The task is to find, among 12 crystals of four elements, one with a band gap of 2.355 eV, to within 0.090 eV. Each candidate is calculated separately with r2SCAN in the unnamed plane-wave code.

The table below lists the formation energy of each candidate, taken from earlier calculations.

```
candidate	structure	formation energy (eV/atom)
AlGa2AsP2	C222_1	-0.5631
K4MoCO6	C2	-1.7742
SrSc2ZrO6	R32	-3.5196
BaSrCo6O8	Immm	-1.4312
Mg2ZnCdO4	Pm	-2.1111
CsNaNb2O6	P4/mmm	-2.5769
ScInCu2O4	P-3m1	-1.9622
NbWSi2Ge2	Amm2	-0.1967
Zr2Ta2CN	P3m1	-0.9300
Ti2VCN2	P3m1	-1.4577
SrTi2GeO6	P4/mmm	-2.7777
Pt7IrSi6Ge2	Pm	-0.6482
```

Earlier data on crystals of four elements show a tendency that helps here. Those with a higher formation energy mostly have a smaller band gap, and the next candidate is chosen accordingly.

For K4MoCO6, the first candidate, the calculated band gap is 0.830 eV. That is too low, so the next candidate has a lower formation energy: SrTi2GeO6, with -2.7777 eV/atom. It gives 2.362 eV. That is within the tolerance of the target, and this crystal is the one we wanted.